For NiCu7Ag2Pt2 (Pmmm), the task is to find the pressure at which the density equals 12.66 g/cm³ to within 0.04 g/cm³. The runs below are PBEsol calculations done in CP2K 2026.2. You may choose only among 0, 4, 8, 12 and 16 GPa, since no other settings can be run.

As a starting point, we take 0 GPa. The result is 11.83 g/cm³.

We know that pressure raises the density. With the current value too low, this points to 8 GPa as the next setting, which gives 12.32 g/cm³.

Following a straight line through the last two points, the target should lie near 13.6 GPa. So the next run is at 12 GPa, the closest setting, and gives 12.54 g/cm³.

From the last two runs, a linear estimate gives about 14.2 GPa. The run at 16 GPa, the nearest setting available, yields 12.75 g/cm³.

No available setting meets the tolerance. The neighbouring settings 12 GPa and 16 GPa give results on either side of 12.66 g/cm³, and of these 16 GPa comes closest with 12.75 g/cm³. Interpolating linearly between them, the target would be reached at about 14.3 GPa.